### Pressure and the lattice parameter c of Y2TaN3O (Immm)

Calculations with vdW-DF3-opt1 in Quantum ESPRESSO are used to identify the pressure that brings the lattice parameter c of Y2TaN3O (Immm) to 12.113 Å, within 0.010 Å. Only the settings 0, 5, 10 and 15 GPa are accessible to calculation.

A first calculation is carried out at 0 GPa and returns 12.213 Å.

It is known that pressure usually shortens the lattice parameters. As the value at this stage is too high, the search proceeds to 10 GPa, which gives 12.023 Å.

A straight line through the last two runs reaches the target at about 5.3 GPa. The nearest available setting is 5 GPa, which gives 12.114 Å.

With this result the target of 12.113 Å is met within the tolerance, and the search is complete.

The following table summarizes all runs in the order in which they were performed.

| pressure (GPa) | c (Å) |
|---|---|
| 0 | 12.213 |
| 10 | 12.023 |
| 5 | 12.114 |